Candidates from films that contain tellurium for a given ionisation energy

Target: an ionisation energy of 4.822 eV, within 0.050 eV, for one of 14 films that contain tellurium. Calculations are done one at a time with HSE06 in VASP 6.6.1. Structures used here were first relaxed at the PBE level.

Listed here: band gap for every candidate, taken from earlier calculations.

```
candidate          crystal structure    film  band gap (eV)
MgHg2Te2Se(100)                I-4m2   4.6 Å           1.97
Sn3Te2Se(11-20)                P-3m1   4.5 Å           1.47
Zn4CdTe5(100)                  I-4m2   8.9 Å           2.40
GeSnSb2Te5(010)                   Cm   6.2 Å           1.06
ZnTe(110)                zinc blende  10.9 Å           2.50
SrMgTeSe(11-20)                  R3m   8.7 Å           2.59
Mg2TeS(010)                       Cm  10.8 Å           3.12
CdTe(110)                zinc blende   7.0 Å           2.23
InCuTe2(11-20)                  P3m1   6.6 Å           1.12
NaBiTeSe(11-20)                  R3m   8.7 Å           2.00
Mg4TeSe3(11-20)                  R3m   6.5 Å           3.14
Sb2Te2Se(010)                     Pm  10.5 Å           0.58
GeSnTeSe(11-20)                  R3m   8.5 Å           1.17
SnPb2Te2Se(10-10)              P-3m1  15.7 Å           0.88
```

Choice of candidate uses a trend from earlier results: among films that contain tellurium, those with a larger band gap mostly have a higher ionisation energy.

Run 1 is ZnTe(110). Result: 5.722 eV. To bring the value down, SnPb2Te2Se(10-10) is chosen (band gap 0.88 eV, smaller). Result: 4.709 eV. By a straight-line estimate the target lies at a band gap of about 1.06 eV. Next is GeSnSb2Te5(010) (1.06 eV), the closest left: 4.830 eV. Close enough to 4.822 eV, so this crystal is the answer. Stopped after three runs.